Search for the pressure that yields a specified density in Pd2Ge (P6_3/mmc)

For Pd2Ge (P6_3/mmc), the pressure is sought at which a density of 11.35 g/cm³ is obtained, with a tolerance of 0.03 g/cm³. All runs were carried out with PBEsol in Quantum ESPRESSO 7.5. The set of settings for which runs are possible is limited to 0, 2.5, 5, 7.5 and 10 GPa.

The initial run is performed at 0 GPa and gives 10.80 g/cm³. It is known that pressure raises the density. With the value so far too low, 2.5 GPa was therefore calculated next, giving 10.95 g/cm³. A linear estimate from the last two runs places the target at about 9.2 GPa. The calculation is therefore performed at 10 GPa, the closest available setting, and yields 11.34 g/cm³. Since the deviation from 11.35 g/cm³ is within the tolerance, this setting was accepted and the search was terminated after three runs.